Search among crystals that contain germanium for a wanted minimum direct gap

Aim: among 13 crystals that contain germanium, find one with a minimum direct gap of 1.82 eV, within 0.10 eV. Candidates are calculated one by one with WC in FLEUR. Before these calculations, each structure was relaxed with PBEsol.

The mean atomic mass is already known for each candidate:

| candidate | structure | mean atomic mass (u) |
|---|---|---|
| Ge2SiN4 | spinel | 32.77 |
| Ge3N4 | I-43d | 39.13 |
| SiGe5 | I-4m2 | 65.21 |
| GePbSeS | R3m | 97.72 |
| Si3Ge2SnN8 | C2/m | 32.88 |
| MgZnGe2O6 | R3 | 33.09 |
| SiGe | I-4m2 | 50.36 |
| Cs2GeSnCl6 | P4/mmm | 66.99 |
| Ge3Sn3N8 | R-3m | 49.01 |
| TiNiGe | half-Heusler | 59.73 |
| Si2GeSnO8 | Cmm2 | 31.29 |
| HfNiGe | half-Heusler | 103.27 |
| GeC | wurtzite | 42.32 |

Guide for the search: in crystals that contain germanium, earlier results pair a higher mean atomic mass mostly with a smaller minimum direct gap.

1. First candidate: TiNiGe, with a minimum direct gap of 1.38 eV.
2. Since the value is below the target, Ge3Sn3N8 follows, with its lower mean atomic mass of 49.01 u. It gives 0.48 eV.
3. Contrary to the expected trend, Ge3Sn3N8 ends up further from the target. The mean atomic mass does not account for everything. A lower mean atomic mass should raise the result. Candidate Si2GeSnO8 (31.29 u) gives 2.39 eV.
4. A linear estimate through the last two points gives a mean atomic mass of about 36.58 u. Candidate Ge3N4 (39.13 u) is nearest and gives 1.89 eV.

This crystal is the one sought. Search complete.